To find which of 11 crystals that contain molybdenum has a formation energy of −1.7240 eV/atom, within 0.0300 eV/atom, we run r2SCAN+D3(BJ) calculations in VASP on one candidate at a time. The mean atomic mass of every candidate is already known:

```json
[
  {"candidate": "CdMoTeO6 (P-42_1m)", "mean atomic mass (u)": 47.99},
  {"candidate": "VReMo2S8 (Pmm2)", "mean atomic mass (u)": 57.13},
  {"candidate": "NbReWMoS8 (Pmm2)", "mean atomic mass (u)": 67.95},
  {"candidate": "Ta2WMoS8 (Pmm2)", "mean atomic mass (u)": 74.85},
  {"candidate": "WMo3Te7Se (Pm)", "mean atomic mass (u)": 120.32},
  {"candidate": "TaMoS4 (Cm)", "mean atomic mass (u)": 67.52},
  {"candidate": "WMo3S8 (Pm)", "mean atomic mass (u)": 60.68},
  {"candidate": "TiMoSe4 (P-6m2)", "mean atomic mass (u)": 76.62},
  {"candidate": "ReMoTe2S2 (P-6m2)", "mean atomic mass (u)": 100.25},
  {"candidate": "MoSe2 (P2_1/m)", "mean atomic mass (u)": 84.63},
  {"candidate": "TaW2MoS8 (Pmm2)", "mean atomic mass (u)": 75.09}
]
```

For crystals that contain molybdenum, earlier results suggest that the formation energy is mostly higher when the mean atomic mass is higher. We let this guide the search.

First comes TiMoSe4: −0.9438 eV/atom.

Too high. We pick a crystal with a lower mean atomic mass, CdMoTeO6 (47.99 u), and get −1.7065 eV/atom.

That matches −1.7240 eV/atom closely enough, and we have found our crystal.